Here we search for the share of Si replaced by C at which the Young's modulus of Si3Ge (P-4m2) equals 139.19 GPa to within 20.00 GPa, using PBEsol in VASP 6.6.1. Calculations are only available at the following settings: 0, 33.3, 50, 83.3 and 100 %.

The first run, at 50 %, gives 281.38 GPa.

The result is too high, and with just one run the direction is unclear. We therefore try 0 %, which gives 145.50 GPa. That is within the tolerance, so the search stops here.